Tuning the band gap of ZnPbNCl (P3m1) through the biaxial strain in the (0001) plane

At which biaxial strain in the (0001) plane does the band gap of ZnPbNCl (P3m1) reach 2.21 eV, within 0.01 eV? We answer this with HSE06@PBE calculations in GPAW. The geometries were taken from an earlier relaxation carried out with rev-vdW-DF2. Runs can be carried out at -3, -1.5, 0, +1.5 and +3 % but not in between or beyond these settings.

At 0 %, the starting point, the result is 2.07 eV.
The value is below the target. One run alone cannot tell us the direction, so we try +1.5 % next and obtain 2.01 eV.
From a linear estimate based on the last two runs, the target lies at about -3.5 %. Running at -3 %, the nearest available setting, yields 2.21 eV.
That is within the tolerance, so the search stops here.